This memo reports a search among 11 films with (110) faces for one with a work function of 4.05 eV, to within 0.04 eV. Candidates are calculated one after another with PBEsol using VASP.

For each candidate, the mean nearest-neighbour distance is already known from earlier calculations:

| candidate | crystal structure | film | mean nearest-neighbour distance (Å) |
|---|---|---|---|
| Co3Ni(110) | P4/mmm | 5.2 Å | 2.408 |
| CoNi2Cu2(110) | I4/mmm | 5.3 Å | 2.424 |
| CoMoSi(110) | half-Heusler | 9.7 Å | 2.310 |
| CeS(110) | rock salt | 7.9 Å | 2.750 |
| Fe3Co(110) | P4/mmm | 5.9 Å | 2.393 |
| Mn2AlCo(110) | F-43m | 4.0 Å | 2.486 |
| FeCo3(110) | Pmmm | 6.0 Å | 2.425 |
| Al2CuIr(110) | P4/mmm | 10.5 Å | 2.527 |
| HfCu(110) | CsCl type | 11.3 Å | 2.685 |
| Ta3Al2Co(110) | – | 12 Å, Co at the surface | 2.635 |
| ScZn(110) | CsCl type | 14.0 Å | 2.836 |

Among films with (110) faces, a larger mean nearest-neighbour distance has mostly gone with a smaller work function in earlier results, and the search uses this as a guide.

A first calculation for Mn2AlCo(110) returns 4.29 eV. That is too high, so a crystal with a larger mean nearest-neighbour distance is next: Al2CuIr(110), with a mean nearest-neighbour distance of 2.527 Å. It gives 4.88 eV. The result for Al2CuIr(110) moved away from the target, against the rule of thumb, so mean nearest-neighbour distance is not all that counts. The search continues. With the result too high, the search moves to CeS(110), whose mean nearest-neighbour distance is 2.750 Å, a larger value. It yields 2.42 eV. A straight line through the last two results puts the target at a mean nearest-neighbour distance of about 2.602 Å. Of the remaining candidates, Ta3Al2Co(110) comes nearest (2.635 Å), and it gives 4.17 eV. On a linear estimate, the target corresponds to a mean nearest-neighbour distance of about 2.643 Å. Running HfCu(110), the closest remaining candidate at 2.685 Å, gives 4.05 eV. Target of 4.05 eV met. This crystal is the one the search was after.